Question: which share of In replaced by Al gives InN (zinc blende) a lattice parameter a of 5.05 Å, to within 0.03 Å? Runs with UPET 0.3.1 at the PET-OMat-S level settle it. The calculations are limited to 0, 25, 50, 75 and 100 %.

The run at 100 % comes first and gives 4.40 Å. Since the first run was already at an end of the range and came out too low, all remaining settings lie on one side. 50 % is next and gives 4.72 Å. Right direction, too short a step. Going on to 0 % gives 5.05 Å. The result is within tolerance, which ends the search after three runs.